# Choosing the share of Nb replaced by V to tune the lattice parameter a of Ta3Nb3AsP5 (Cm)

At which share of Nb replaced by V does the lattice parameter a of Ta3Nb3AsP5 (Cm) reach 11.5528 Å, within 0.0200 Å? Calculations with PBEsol in VASP 6.6.1 answer this. Runs are available only at 0, 33.3, 66.7 and 100 %.

At 100 %, the starting value is 11.4790 Å. Since the first run was already at an end of the range and came out too low, all remaining settings lie on one side. 33.3 % is next and gives 11.7041 Å. A linear estimate from the last two runs puts the target at about 78 %, so we run the closest setting, 66.7 %, and get 11.5967 Å. No setting meets the target. 66.7 % and 100 % are neighbouring settings whose results bracket 11.5528 Å, but neither is within tolerance. The closest is 66.7 %, with 11.5967 Å, and a straight line between the two reaches the target at about 79 %.